At which share of Bi replaced by Ga does the film height of Bi3SbTe6 (single layer) come to 8.44 Å, to within 0.04 Å? Calculations with PBE in VASP are used to find out. Runs are limited to 0, 33.3, 66.7 and 100 %.

At 66.7 %, the calculated value is 8.01 Å.

Too low. With a single point the direction is undetermined, so 100 % is tried next and gives 8.45 Å.

The result is within the tolerance, so no further runs are needed. Total: two runs.

Interpolated between the calculated settings, the point at which the value equals 8.44 Å lies at about 99.2 %.